# Finding the biaxial strain in the (001) plane that gives AlInAs2 (P-4m2) a chosen density

Calculations with PET-MAD-S 1.6+D3(BJ), run in UPET, can tell us at which biaxial strain in the (001) plane the density of AlInAs2 (P-4m2) comes to 4.930 g/cm³, within a tolerance of 0.010 g/cm³. The calculations can only be carried out at a fixed set of settings, namely -2.4, -1.2, 0, +1.2 and +2.4 %.

Starting at +1.2 %, the calculation returns 4.767 g/cm³. The value so far is too low. Since stretching a crystal usually lowers its density, the next setting to try is 0 %, on the side this points to. It gives 4.817 g/cm³. If the result changed in a straight line, the target would lie at about −2.7 %. The run at −2.4 %, the nearest available setting, gives 4.930 g/cm³. With 4.930 g/cm³ at −2.4 %, the 4.930 g/cm³ target is met after three runs.